Using PBEsol in VASP, we search for the biaxial strain in the (001) plane at which the volume per atom of Al6Pt6W (Cm) lies within 0.02 Å³ of 15.56 Å³. We are restricted to the settings -3, -2, -1 and 0 %, and no other runs can be performed.

We begin at 0 % and obtain 15.88 Å³. At this stage the value is too high. It is known that stretching a crystal usually gives it more volume, and so the setting -1 % should bring the value closer to the target. The run gives 15.72 Å³. A straight line through the last two runs reaches the target at about -2.0 %. The nearest available setting is -2 %, and it gives 15.56 Å³. Since this is close enough to the target of 15.56 Å³, no further runs are needed.